At which strain along [010] under uniaxial stress does the uniaxial stress of Ge2N2O (Cmc2_1) come to −1.288 GPa, within 0.300 GPa? This is determined with PBEsol in VASP. Calculations are available for -2, -1, +1 and +2 % only.

The first calculation, at +2 %, results in 2.878 GPa. It is known that more stretching needs more tensile stress. As the current value is too high, −1 % is run next and gives −1.335 GPa.

The target of −1.288 GPa is met within the tolerance, and the search is stopped. An interpolation between the runs gives about −0.97 % as the setting for exactly −1.288 GPa.